**A worked search through crystals of space group Cmm2 for a given Young's modulus**

Among 9 crystals of space group Cmm2, the one with a Young's modulus of 126 GPa is to be found, to within 3 GPa. The candidates are calculated one at a time in tblite with GFN1-xTB.

Earlier calculations have provided the volume per atom of all candidates. They are collected in the following table.

```
candidate   volume per atom (Å³)
Si5Sn2Pb                    25.6
Si3Ge2SnC2                  16.3
Si5GeSn2                    23.6
Si5Sn3                      24.5
Ga2In2AsP3                  24.2
Si21Ge2Sn                   23.6
Si3Ge2PbC2                  17.3
In4As3P                     27.7
Al2In2AsP3                  23.7
```

From earlier results it is known that, for crystals of space group Cmm2, the Young's modulus is mostly lower when the volume per atom is larger. This rule, which is limited to crystals of space group Cmm2, is followed here.

1. The search is started with Ga2In2AsP3. Its Young's modulus comes out as 74 GPa.
2. The value is too low. The next candidate is therefore Si3Ge2PbC2, whose volume per atom of 17.3 Å³ is smaller, and 124 GPa is found for it.

This result lies within the tolerance, and the search among the crystals is stopped here after two runs.